LiH (rock salt) and share of H replaced by I: a step-by-step search for a wanted Debye temperature

Suppose we want the Debye temperature of LiH (rock salt) to be 1211.15 K, within 50.00 K. At which share of H replaced by I does this happen? We find out through calculations with PBEsol, run in VASP 6.6.1. Only 0, 25, 50, 75 and 100 % are available as settings for the runs, and any answer must be chosen from among them.

To get started, we calculate at 50 % and obtain 283.03 K. So far the result is too low. With only one point we do not know which way the setting should move, so a second run at 0 % follows, giving 1196.45 K. This is close enough to 1211.15 K to count as a match, so no further runs are needed. In total we made two runs.